Here we search for one setting. What shear strain between [0001] and [11-20] brings the mean nearest-neighbour distance of Li2TaBiO6 (R3) to 1.969 Å? We accept any result within 0.001 Å. The runs use VASP 6.6.1 with r2SCAN. Our choice is limited to 0, +1.5, +3 and +4.5 %. Any other setting is outside what we can compute.

We start at 0 %. The result is 1.976 Å. We started at the extreme setting. The value was too high. So we can only move in one direction, and +1.5 % comes next. It gives 1.972 Å. A linear estimate gives about +2.6 %. We pick +3 %, the closest available setting. The run gives 1.970 Å. This is close enough to the target of 1.969 Å. We stop here.